We search for the biaxial strain in its plane at which the mean nearest-neighbour distance of ZnSnSe2 (single layer) reaches 2.567 Å within 0.002 Å, computing each run with r2SCAN in VASP. Runs are possible only at 0, +1.2, +2.4 and +3.6 %, and the search therefore stays within this set.

The first run, at 0 %, gives 2.554 Å. So far the value is too low. We know that stretching a crystal usually moves its atoms apart. The next run therefore uses +1.2 % and returns 2.568 Å. The result meets the target of 2.567 Å within the tolerance, so the search stops here.